**Adjustment of share of Mg replaced by Zn to meet a density specification for Mg2SeS (I-42d)**

Question: at which share of Mg replaced by Zn does the density of Mg2SeS (I-42d) reach 2.756 g/cm³, within 0.100 g/cm³? Calculations with LDA in CP2K are used to answer it. Only the following settings can be checked: 0, 25, 50, 75 and 100 %.

The first run, at 100 %, gives 4.969 g/cm³. The first run used the setting at one end of the range, and its value came out too high. Only settings on one side remain, so 75 % is next. It gives 4.348 g/cm³. The next setting comes from a straight line through the last two runs, which hits the target at roughly 11 %. Nearest available is 0 %, with 2.749 g/cm³. This lies within tolerance of the target of 2.756 g/cm³, and the search ends after three runs.